## Setting the pressure for a given lattice parameter c of Ti2Si3C5 (P3m1)

The lattice parameter c of Ti2Si3C5 (P3m1) is to be brought to 13.1559 Å, within 0.0100 Å, by choice of the pressure. Runs at several settings are calculated with MACE-MPA-0 in MACE 0.3.16. No settings other than 0, 2, 4 and 8 GPa are accessible for the runs.

The first run is made at 0 GPa, and 13.2995 Å is obtained. Because pressure usually shortens the lattice parameters, a value that is too high indicates on which side the next setting should lie. The setting 2 GPa was taken and yielded 13.2266 Å. About 3.9 GPa is obtained as a linear estimate from the last two runs. 4 GPa is the nearest setting available, and 13.1589 Å is found there. The target of 13.1559 Å is reached within the tolerance. No further settings were tried.